AlInO3 (R32): minimum direct gap as a function of biaxial strain in the (11-20) plane

This entry seeks the biaxial strain in the (11-20) plane at which AlInO3 (R32) has a minimum direct gap of 4.287 eV. A deviation of 0.005 eV is accepted. The runs use HSE06@PBE in GPAW 26.7.0. Before these calculations, all structures were relaxed with PBE. Only the settings -2.25, -1.5, -0.75 and 0 % are available for runs.

At 0 % the result is 4.205 eV.

The opening run used the extreme setting at one end. Its value lay below the target. The remaining candidates all lie on one side of it. Of these, -1.5 % comes next. It yields 4.286 eV.

This is close enough to the target. No further runs are needed.